**Searching crystals of space group Cmcm that contain sulfur for a desired shear modulus**

Among 9 crystals of space group Cmcm that contain sulfur, we look for one with a shear modulus of 21.78 GPa, within 0.60 GPa, calculating the shear modulus with MACE-MPA-0 in MACE for one candidate at a time.

The following table collects the mean nearest-neighbour distance for each candidate, as obtained in earlier calculations.

| candidate | mean nearest-neighbour distance (Å) |
|---|---|
| SrCoSO | 2.2395 |
| CaCoSO | 2.2030 |
| BaCdSO | 2.4700 |
| SrZnSO | 2.2619 |
| CsLuCdS3 | 2.7281 |
| CsYHgS3 | 2.7527 |
| BaMgSO | 2.3387 |
| Cu3Se2S | 2.3417 |
| SrCuSO | 2.1589 |

In earlier results for crystals of space group Cmcm that contain sulfur, candidates with a larger mean nearest-neighbour distance mostly had a lower shear modulus, so we let the mean nearest-neighbour distance steer the search.

The first candidate is SrZnSO, with a shear modulus of 34.82 GPa. Being above the target, this calls for a candidate with a larger mean nearest-neighbour distance. CsLuCdS3, at 2.7281 Å, gives 14.73 GPa. The value lies below the target, so we move to BaCdSO, whose smaller mean nearest-neighbour distance of 2.4700 Å should help. It gives 18.83 GPa. Being below the target, this calls for a candidate with a smaller mean nearest-neighbour distance. Cu3Se2S, at 2.3417 Å, gives 21.78 GPa. This is close enough to 21.78 GPa to satisfy the tolerance, and we take this crystal as the result.